We look for the pressure that gives Si (diamond) a mean nearest-neighbour distance of 2.3414 Å, within 0.0010 Å, using SCC-DFTB calculations in DFTB+. The available runs cover 0, 1, 2 and 3 GPa and nothing in between.

A first run at 0 GPa returns 2.3640 Å.
The value so far is too high. Since pressure usually brings the atoms closer together, the next setting to try is 2 GPa, which gives 2.3485 Å.
The last two results, joined by a straight line, suggest about 2.9 GPa. At 3 GPa, the nearest setting on offer, the value is 2.3412 Å.
With the target reached within the tolerance, no further runs are needed. In total the search took three runs.